## Selection from crystals that contain caesium by effective electron mass

Among 8 crystals that contain caesium, a crystal with an effective electron mass of 0.491 mₑ, within 0.010 mₑ, was sought. The effective electron mass was calculated for one candidate at a time with rSCAN in Quantum ESPRESSO 7.5. The calculations used crystal structures that had been relaxed with r2SCAN. The table below lists the band gap of each candidate as known from earlier calculations.

```
candidate,structure,band gap (eV)
Cs2PtC2,P-3m1,1.3
Cs3YBr6,Fm-3m,4.6
CsKPtC2,P2/m,0.7
Cs3NaH4,Pmmm,2.0
CsNbO3,Amm2,4.1
CsCdBr3,cubic perovskite,1.1
CsAgCl2,P-3m1,3.1
CsRbCd2Br6,Fm-3m,1.2
```

Within crystals that contain caesium, earlier results link a larger band gap to a larger effective electron mass in most cases. The candidates were chosen on this basis.

Starting with CsKPtC2, the effective electron mass comes out as 0.249 mₑ.

The value lies below the target. Cs2PtC2, whose band gap is larger at 1.3 eV, was calculated next and gives 0.328 mₑ.

The result is too low. The next candidate, Cs3NaH4, has a larger band gap (2.0 eV) and gives 0.491 mₑ.

With this result within the tolerance, the search is complete. It required three runs.